The question is which strain along [1-100] under uniaxial stress gives In8Te2Se3S3 (P3m1) a uniaxial stress of 0.91 GPa, within 0.09 GPa. It is answered by calculations with PET-MAD-S 1.6+D3(BJ), carried out in UPET 0.3.1. Calculations are available only at the following settings: -1.6, -0.8, +0.8 and +1.6 %.

The first run, at +0.8 %, gives 0.44 GPa. It is known that more stretching needs more tensile stress. With the current value too low, the next run therefore uses +1.6 % and returns 0.88 GPa. This is within the tolerance, and the search ends after two runs.